### Band gap of In2Ge2O7 (Fd-3m) as a function of biaxial strain in the (110) plane

Which biaxial strain in the (110) plane brings the band gap of In2Ge2O7 (Fd-3m) to 1.950 eV? We accept results within 0.010 eV. Each run is done with VASP 6.6.1 at the r2SCAN level. Only the settings -1, -0.5, 0, +0.5 and +1 % are available for runs.

At 0 %, the first calculation gives 2.071 eV.

This is too high. One run does not show which way to go, so we try +1 % next. It gives 1.956 eV.

The result falls within the tolerance. The search is done, with two runs in total.